Screening crystals that contain phosphorus by band gap

We searched 17 crystals that contain phosphorus for a band gap of 1.040 eV (tolerance 0.060 eV), calculating one candidate after another with G0W0@PBE in ABINIT 10.8.3. The geometries used here come from an earlier relaxation with PBEsol. The mean atomic mass is already known for each candidate:

| candidate | structure | mean atomic mass (u) |
|---|---|---|
| RbCaInP2 | P-4m2 | 60 |
| BPO4 | I-4 | 18 |
| CaCd2P2 | P-3m1 | 65 |
| AlBPN | P3m1 | 21 |
| OsP2 | Pnnm | 84 |
| OsAsP | P2/m | 99 |
| GaIn2P3 | P3m1 | 65 |
| Al2SbP | P3m1 | 52 |
| GaInP2 | P-4m2 | 62 |
| Al3SbAsP | Cm | 51 |
| GaInAsP | P3m1 | 73 |
| CsNa2P | Heusler | 52 |
| ZrPCl | P-4m2 | 53 |
| Al2GaSbP2 | P3m1 | 51 |
| NaSnP | P6_3mc | 58 |
| AlGaAsP | Pmm2 | 51 |
| Ga2BP3 | P3m1 | 41 |

Among earlier results for crystals that contain phosphorus, those with a higher mean atomic mass mostly have a smaller band gap, which guides the choice here.

For Ga2BP3, the first candidate, the band gap is 1.540 eV. The result is above the target, so we moved to Al3SbAsP, whose mean atomic mass is higher at 51 u. It gives 1.482 eV. Above the target, hence a higher mean atomic mass: ZrPCl, with 53 u, gives 1.059 eV. That identifies the crystal sought, and no further candidates are needed.